### Finding the biaxial strain in the (001) plane that gives ScNiSb (half-Heusler) a desired band gap

Suppose we need the band gap of ScNiSb (half-Heusler) to be 0.266 eV, within 0.008 eV. Calculations with vdW-DF-cx in SIESTA tell us which biaxial strain in the (001) plane achieves this. Calculations are available only at the following settings: 0, +0.75, +1.5 and +2.25 %.

The first run, at 0 %, gives 0.317 eV.

Starting at the limit of the range, the first run gave too high a value. The remaining settings all lie on one side of it. Of these, +0.75 % comes next. Its run gives 0.264 eV. That is close enough to the target of 0.266 eV, and the search stops.